We search for the biaxial strain in the (001) plane that brings the lattice thermal conductivity at 300 K of SrCl2 (fluorite) to 2.91 W/(m K), with a tolerance of 0.06 W/(m K). Each run uses PBEsol in GPAW 26.7.0. The choice of settings is limited to 0, +1, +2 and +3 %.

We start at +3 % and obtain 1.74 W/(m K).

The first result, taken at an end of the range, was too low. This leaves only one direction open. Running with +1 % gives 2.50 W/(m K).

The last two runs define a line that meets the target near -0.1 %. Running at 0 %, the nearest setting, gives 2.90 W/(m K).

This meets the target of 2.91 W/(m K) within the tolerance, and the search stops.

The following table summarizes every run in the order in which it was performed.

```
strain (%)  lattice thermal conductivity at 300 K (W/(m K))
3                                                      1.74
1                                                      2.50
0                                                      2.90
```